This search looks for the share of Sb replaced by As that gives CoSbS (P2_13) a volume per atom of 14.36 Å³, with a tolerance of 0.10 Å³. All runs use PBEsol in VASP 6.6.1. Runs are available only at 0, 25, 50, 75 and 100 %.

A first calculation at 25 % yields 15.40 Å³.

The value is above the target. To find the direction, a second run is made at 50 %, giving 14.91 Å³.

A linear estimate from the last two results puts the target near 78 %. The closest setting is 75 %, which gives 14.39 Å³.

This meets the target of 14.36 Å³ within the tolerance, and the search stops after three runs.